For 12 crystals that contain carbon I look for a minimum direct gap of 6.3 eV, allowing 0.2 eV. The minimum direct gap is calculated in Quantum ESPRESSO with PBE, one candidate after another.

The following table collects the volumes per atom of the candidates, taken from earlier calculations.

| candidate | volume per atom (Å³) |
|---|---|
| BaMgC2O6 (R-3m) | 12.642 |
| TiCO4 (I4_1/amd) | 8.622 |
| KCaCO3F (P-6m2) | 14.761 |
| Rb4AuRhC4 (P-3m1) | 27.758 |
| Na2PtC2 (P-3m1) | 18.732 |
| BaC2 (R-3m) | 19.573 |
| Rb2PtC2 (P-3m1) | 27.124 |
| MgCO3 (Pnma) | 9.982 |
| Mg4CBr4 (I4/mmm) | 20.254 |
| Li4SiCO6 (C2) | 10.635 |
| GeCO4 (Cc) | 12.728 |
| CO2 (P3_221) | 7.380 |

I choose candidates with the help of earlier results for crystals that contain carbon: in these, the volume per atom and the minimum direct gap mostly move in opposite directions, so a larger volume per atom points to a smaller minimum direct gap. BaC2 comes first and gives 2.3 eV. To bring the value up I take TiCO4, whose volume per atom of 8.622 Å³ is smaller. It yields 2.2 eV. With TiCO4 the value moved the wrong way, which shows that volume per atom is not the only factor. I carry on. To bring the value up I take CO2, whose volume per atom of 7.380 Å³ is smaller. It yields 6.3 eV. This is the crystal I was looking for.